### Which pressure gives La2TiRuO6 (P4/mmm) the right density

The question here is at which pressure the density of La2TiRuO6 (P4/mmm) reaches 7.030 g/cm³, within 0.010 g/cm³. We'll answer it with r2SCAN calculations in VASP. The runs are limited to 0, 2, 4, 6 and 8 GPa, with nothing in between.

Starting at 4 GPa, we get 7.172 g/cm³. The value so far is too high, and we know that pressure raises the density. That points us to 0 GPa, which gives 7.036 g/cm³. That lands inside the tolerance around the target of 7.030 g/cm³, so we stop.